## The pressure required for a target entropy at 298 K of HfO2 (P4_2/nmc)

Which pressure gives HfO2 (P4_2/nmc) an entropy at 298 K of 20.3 J/(K·mol of atoms), within 0.1 J/(K·mol of atoms)? Runs with PET-OMAD-S in UPET settle the question. Calculations are available only at the following settings: 0, 2.5, 5 and 7.5 GPa.

The run at 7.5 GPa comes first and gives 19.3 J/(K·mol of atoms). A value that is too low at an extreme setting leaves one direction open. The search moves to 5 GPa, which gives 19.8 J/(K·mol of atoms).

Drawing a straight line through the last two results puts the target near 2.5 GPa. At 2.5 GPa, the nearest setting, the value is 20.3 J/(K·mol of atoms). With this value inside the tolerance, the search is complete after three runs.